Our aim is a maximum zone-centre phonon frequency without LO shift of 761.27 cm⁻¹ for Al2O3 (R-3c), within 3.00 cm⁻¹. The setting to vary is the biaxial strain in the (0001) plane, and each run is a PBEsol calculation in VASP. Runs can be done at -2, -1, 0, +1 and +2 %, but not at any setting in between or beyond.

A first calculation at 0 % yields 734.17 cm⁻¹.

That is too low, and one run does not show which way to go, so a second run is made at -2 %. It gives 767.27 cm⁻¹.

Since the results at -2 % and 0 % bracket the target, we try -1 %, which lies between them, and get 750.51 cm⁻¹.

None of the available settings works. The target of 761.27 cm⁻¹ falls between the results for the neighbours -2 % and -1 %, and both miss by more than the tolerance. Of the two, -2 % comes closest with 767.27 cm⁻¹. A straight line between the results suggests about -1.6 %.